A screen of crystals of space group P-3m1 that contain sulfur by formation energy

We looked for a crystal among 12 crystals of space group P-3m1 that contain sulfur whose formation energy is -0.2531 eV/atom, with a tolerance of 0.0500 eV/atom. Each candidate was calculated in turn with r2SCAN in GPAW.

To guide the search, the table shows the known mean atomic mass of each candidate.

```
candidate	mean atomic mass (u)
Sn2PbS3	90.13
Bi2SbTe2S	137.83
Ba2TiNbS6	60.78
Zr4SeC2S	62.49
In3Te2S	105.29
Mg3Se2S	43.82
Y2AsTe2S	90.00
Zr2P2S	55.29
LiCu4S4	43.26
Ga3Te2S	82.74
CsLi3S2	36.31
Ta3Nb3C2S4	81.15
```

To pick candidates, we used a trend from earlier results for crystals of space group P-3m1 that contain sulfur. There, a higher mean atomic mass mostly comes with a higher formation energy.

The first candidate is CsLi3S2, and its formation energy comes out as -1.1694 eV/atom. The result is too low. Ga3Te2S, with a mean atomic mass of 82.74 u, is a candidate with a higher mean atomic mass, and it gives -0.2791 eV/atom. That does it. Ga3Te2S comes out at -0.2791 eV/atom, and we reached the target of -0.2531 eV/atom in two runs.